## Searching crystals with the zinc-blende structure for a given density of states near the Fermi level

I have 12 crystals with the zinc-blende structure to choose from and want one with a density of states near the Fermi level of 0.69 states/eV per atom, within 0.04 states/eV per atom. The density of states near the Fermi level is calculated with PBEsol in FLEUR, candidate by candidate. The geometries were fixed in advance by a relaxation with PBE, and these calculations used them as they were. The mean atomic mass of each candidate is already known and is listed below.

```
candidate  mean atomic mass (u)
TaGe                        127
GaBi                        139
NiSi                         43
YTe                         108
TiS                          40
VN                           32
BiSb                        165
PtGe                        134
SiPb                        118
GePb                        140
MnSi                         42
NbN                          53
```

Among crystals with the zinc-blende structure, a higher mean atomic mass mostly goes with a lower density of states near the Fermi level, as earlier results show. This tells me which candidate to try.

1. The first candidate is GaBi. Its density of states near the Fermi level comes out as 0.13 states/eV per atom.
2. The result lies below the target. Next I take NbN, with a lower mean atomic mass of 53 u, and obtain 0.69 states/eV per atom.

With this crystal I have found the one with 0.69 states/eV per atom, after two runs in all.